### Selecting one of the point defects in crystals that contain nitrogen by substitution energy

The aim was to find, among 10 point defects in crystals that contain nitrogen, one whose substitution energy is 1.927 eV to within 0.400 eV. I used PBE in VASP and calculated one candidate at a time. Earlier calculations give the change in volume per atom of all candidates, as listed below.

\begin{tabular}{lrrr}
\hline
candidate & crystal structure & defect & change in volume (\%) \\
\hline
Hf4CN3 & Pm-3m & O-doped, cell of 32 atoms & 0.131 \\
Si3GeSn2N8 & Pm & Bi-doped, cell of 28 atoms & 7.382 \\
AlBN2 & P-4m2 & Zn-doped, cell of 32 atoms & 0.425 \\
Ge3N4 & P6\_3/m & Sb-doped, cell of 28 atoms & 3.540 \\
MoN & P6\_3/mmc & Sn-doped, cell of 32 atoms & 2.477 \\
HfN & rock salt & Bi-doped, cell of 32 atoms & 2.756 \\
Al5GaN6 & Cm & Ge-doped, cell of 24 atoms & 2.486 \\
AlN & wurtzite & Si-doped, cell of 36 atoms & 4.943 \\
ZrHfN2 & P4/mmm & W-doped, cell of 32 atoms & -1.134 \\
Si2GeN4 & I-42d & Al-doped, cell of 28 atoms & 0.088 \\
\hline
\end{tabular}

Among point defects in crystals that contain nitrogen, earlier results show that those with a larger change in volume per atom mostly have a higher substitution energy. I used this to guide the choice. I started with Ge-doped Al5GaN6, which gives 4.640 eV. Since the result is too high, the next candidate has a smaller change in volume per atom. I chose O-doped Hf4CN3 (0.131 %), which gives -1.185 eV. The linear estimate from the last two results is a change in volume per atom of about 1.389 %. Among the remaining crystals, Zn-doped AlBN2 with 0.425 % is nearest, and its result is 3.795 eV. After three runs, the search ends without a match. From the results so far and the rule that guided the search, I expected the wanted crystal to have a change in volume per atom between 0.131 % and 0.425 %, but none of the untried candidates falls in that range. The closest result was that of Zn-doped AlBN2, at 3.795 eV.